Screening iron-doped crystals for a wanted change in volume per atom

Using the unnamed code with PBEsol, candidates among 11 iron-doped crystals are calculated one by one until one has a change in volume per atom of 3.721 %, within 0.050 %. The table below gives the distance to the site's neighbours of the candidates as found in earlier calculations.

```
candidate  crystal structure                                                               defect  mean distance to neighbours (Å)
ThIr3B2               P6/mmm                                           Fe-doped, cell of 36 atoms                            2.161
TiCo               CsCl type                                           Fe-doped, cell of 32 atoms                            2.534
CoNiSi4               P4/mmm                                           Fe-doped, cell of 24 atoms                            2.288
Co5Ni4                I4/mmm                                           Fe-doped, cell of 27 atoms                            2.451
HfSiO4                  P2_1                                           Fe-doped, cell of 24 atoms                            1.764
Y2Si2O7               P2_1/m                                           Fe-doped, cell of 44 atoms                            1.770
WSi2                  I4/mmm                                           Fe-doped, cell of 27 atoms                            2.573
Sc5Co4Ni              P4/mmm                                           Fe-doped, cell of 40 atoms                            2.655
MnAl12                  Im-3                                           Fe-doped, cell of 52 atoms                            2.650
Ti3MoSi4                Pmmm  Fe-doped, −1.5% biaxial strain in the (010) plane, cell of 32 atoms                            2.668
OsMo3                  Pm-3n                                           Fe-doped, cell of 32 atoms                            2.729
```

For iron-doped crystals, earlier results link a larger distance to the site's neighbours with a smaller change in volume per atom in most cases. Candidates are picked with this in mind. First candidate: Fe-doped OsMo3, with a change in volume per atom of -0.641 %. The result lies below the target. The next candidate therefore has a smaller distance to the site's neighbours: Fe-doped HfSiO4, at 1.764 Å, which gives 3.744 %. It meets the target of 3.721 %. This is the crystal sought.